# Finding the pressure at which BaSrTa2O6 (Amm2) reaches a target lattice parameter a

For BaSrTa2O6 (Amm2), we look for the pressure that gives a lattice parameter a of 7.74 Å within 0.01 Å. Each run is a calculation with PBE in the unnamed plane-wave code. Only the settings 0, 4, 8 and 16 GPa can be used in the calculations.

At 8 GPa, the calculation yields 7.70 Å.

Because the current value is too low and pressure usually shortens the lattice parameters, the setting is moved accordingly. The run at 0 GPa gives 7.78 Å.

From the last two runs, a linear estimate gives about 4.0 GPa. The next run is made at 4 GPa, the setting closest to it, with the result 7.74 Å.

This result lies within the tolerance of the target, and the search ends here.

All of the runs discussed so far are collected in the following table, in the order of execution.

```json
[
  {"pressure (GPa)": 8, "a (Å)": 7.70},
  {"pressure (GPa)": 0, "a (Å)": 7.78},
  {"pressure (GPa)": 4, "a (Å)": 7.74}
]
```